In this part we want to find the pressure at which the volume per atom of Si2Ge3Sn3 (P3m1) reaches 26.59 Å³, within 0.10 Å³. To answer this we ran calculations with PBE in VASP. Our choice was restricted to the settings we could actually run, which were 0, 1.5, 3 and 6 GPa.

The first run, at 0 GPa, gives 27.29 Å³. Our current value is too high. From physics we expect that pressure lowers the volume per atom. Following that, we chose 3 GPa, and it gave 25.84 Å³. Drawing a straight line through the last two results puts the target near 1.4 GPa, so we ran the closest available setting, 1.5 GPa, and got 26.53 Å³. This meets the target of 26.59 Å³ within the tolerance, which ends the search.